# Choosing the biaxial strain in the (0001) plane that gives KLiTa2O6 (R3) a target density

This search seeks the biaxial strain in the (0001) plane for which the density of KLiTa2O6 (R3) equals 6.734 g/cm³ within 0.020 g/cm³. All runs are CHGNet 0.3.0 calculations in the chgnet package. Only the settings -2.4, -1.2, 0, +1.2 and +2.4 % are available for calculation.

The search starts at 0 %, which gives 6.494 g/cm³. The last result was too low. The relevant physical fact is that stretching a crystal usually lowers its density. Accordingly, -2.4 % was chosen next. This run gave 6.739 g/cm³. With 6.739 g/cm³, the run at -2.4 % meets the target of 6.734 g/cm³. The search used two runs. Interpolation between the runs puts exactly 6.734 g/cm³ at about -2.35 %.